We want to find the biaxial strain in the (0001) plane at which ZnBeO2 (P3m1) has a band gap of 2.68 eV, give or take 0.01 eV. To do so, we run calculations with r2SCAN in Quantum ESPRESSO. The crystal structures used here had been relaxed beforehand with a different method, PBE. It helps to keep in mind that the calculations cover just -1.5, -0.75, 0, +0.75 and +1.5 %, and nothing beyond these settings.

The first run, at -1.5 %, gives 2.60 eV. The first run already used a setting at one end of the available range, and its result came out too low. That leaves only settings on one side to try, so the next run uses -0.75 %. It gives 2.64 eV.

A straight line through the last two runs reaches the target at about 0.00 %. The nearest available setting is 0 %, which gives 2.68 eV. This result is within the tolerance, which brings the search to an end.